The aim is to find, among 11 sheets that contain chromium, a crystal with an ionisation energy of 5.136 eV, allowing 0.050 eV. Calculations with PBE in VASP are done for one candidate after another.

Each candidate's band gap is known from earlier calculations. These values are shown below.

\begin{tabular}{lr}
\hline
candidate & band gap (eV) \\
\hline
CrGaBr6 & 1.7 \\
CrBr3 & 1.5 \\
CrMoGe2Se6 & 0.2 \\
CrAlBr6 & 1.7 \\
CrI2Cl & 1.2 \\
CrS2 & 0.9 \\
Cr2SiGeSe6 & 0.9 \\
CrIO & 0.2 \\
CrI3 & 1.3 \\
CrBrO & 0.6 \\
CrFeBr6 & 0.5 \\
\hline
\end{tabular}

Among sheets that contain chromium, a larger band gap has mostly gone together with a higher ionisation energy in earlier results, and the search makes use of this. The first candidate is CrBr3, and its ionisation energy comes out as 6.303 eV. Since the value is too high, we move to a crystal with a smaller band gap, namely CrFeBr6 at 0.5 eV. Its result is 6.513 eV. Contrary to the expected tendency, CrFeBr6 lies further from the target. The band gap alone does not decide the outcome, and we continue. Being above the target, this result leads us to CrMoGe2Se6, which has a smaller band gap of 0.2 eV. The calculation returns 5.163 eV. Since this result falls within the tolerance, this is the crystal that was sought, found after three runs.